Which pressure gives Bi (R-3m) an elastic constant C12 of 35.37 GPa, to a tolerance of 0.70 GPa? Runs with PBEsol in VASP settle the question. The available runs are limited to the settings 0, 1, 2 and 4 GPa.

The initial run is made at 2 GPa and gives 37.27 GPa.

With the value too high and only one run available, the direction is unknown, and a second run at 1 GPa returns 33.97 GPa. The search ends without a setting within the tolerance. Neighbouring settings 1 GPa and 2 GPa give results on either side of 35.37 GPa. Of these, 1 GPa is closer, with 33.97 GPa. Interpolating linearly places the target at about 1.4 GPa.